Screening crystals of three elements for a target density

This search looks among 11 crystals of three elements for one whose density is 4.440 g/cm³ within 0.200 g/cm³, calculating candidates one by one with PET-OMat-S in UPET. The table below gives the known mean atomic mass of each candidate.

\begin{tabular}{lrr}
\hline
candidate & structure & mean atomic mass (u) \\
\hline
TmInFe2 & Heusler & 99 \\
Rb3BrCl2 & P-3m1 & 68 \\
Co3SiGe & P-6m2 & 56 \\
Si3Ge6C & Cm & 53 \\
CoNi2Pt & Cmmm & 93 \\
Sc2AsN & P3m1 & 45 \\
InNi2Ag & Heusler & 85 \\
Ti3NbC4 & P-43m & 36 \\
Sc4Se3S & Pm-3m & 56 \\
TiV2Fe3 & P-3m1 & 53 \\
Si2GeN4 & P2\_1/m & 26 \\
\hline
\end{tabular}

For crystals of three elements, earlier results indicate that the density is mostly higher where the mean atomic mass is higher, and the search made use of this.

The first candidate is Co3SiGe, whose density comes out as 7.357 g/cm³. To bring the result down, we choose a crystal with a lower mean atomic mass, Ti3NbC4 at 36 u, which gives 4.354 g/cm³. Its value matches the target of 4.440 g/cm³ within the tolerance, so this crystal is the one the search was looking for.